# Biaxial strain in the (001) plane that gives Al7GaAs8 (P-4m2) the wanted density

For Al7GaAs8 (P-4m2), the density depends on the biaxial strain in the (001) plane. This search finds the biaxial strain in the (001) plane that gives a density of 3.85 g/cm³, within 0.01 g/cm³. The calculations are done with r2SCAN in the unnamed plane-wave code. The available settings are limited to 0, +1, +2 and +3 %.

The first run is at +2 %. It gives 3.82 g/cm³. The current value is too low. It is known that stretching a crystal usually lowers its density. The search therefore moves to 0 %, which gives 3.89 g/cm³. A linear estimate from the last two runs puts the target near +1.1 %. The closest setting that can be used is +1 %. It gives 3.85 g/cm³. The result is close enough to the target. The search finishes after three runs.

The following table summarizes every run. Rows follow the order in which the runs were made.

\begin{tabular}{lr}
\hline
strain (\%) & density (g/cm³) \\
\hline
2 & 3.82 \\
0 & 3.89 \\
1 & 3.85 \\
\hline
\end{tabular}